**Selecting a crystal from chlorine-doped crystals by its substitution energy**

Among 10 chlorine-doped crystals, a crystal with a substitution energy of 3.80 eV is sought, with a tolerance of 0.20 eV. Each candidate is calculated in turn, using r2SCAN+D3(BJ) in the unnamed code. The candidates are listed below together with their change in volume per atom. Each value is taken from earlier calculations.

```
candidate,crystal structure,defect,change in volume (%)
TiTaMo2S8,Pmm2,"Cl-doped, cell of 48 atoms",0.131
LiF,rock salt,"Cl-doped, cell of 54 atoms",4.474
BiSb3Te5Se,R3m,"Cl-doped, cell of 40 atoms",0.717
SnSeS,P3m1,"Cl-doped, cell of 36 atoms",0.705
Bi4Se3,R-3m,"Cl-doped, cell of 28 atoms",0.636
TiS,WC type,"Cl-doped, cell of 54 atoms",0.119
TiPt3Se7S,Pm,"Cl-doped, cell of 24 atoms",-0.471
CaCu2O3,Pmmn,"Cl-doped, cell of 48 atoms",2.344
ZrTe2,CdI2 type,"Cl-doped, cell of 27 atoms",-0.653
Ba2ScTaO6,P4/mmm,"Cl-doped, cell of 40 atoms",2.694
```

For chlorine-doped crystals, earlier results link change in volume per atom and substitution energy. Those with a larger change in volume per atom mostly have a higher substitution energy. This relation guides the choice. The first candidate, Cl-doped Bi4Se3, gives -0.09 eV. Since the result is too low, Cl-doped LiF is chosen next for its larger change in volume per atom of 4.474 %. It yields 3.72 eV. This value is within the tolerance. The search thus ends after two runs with this crystal.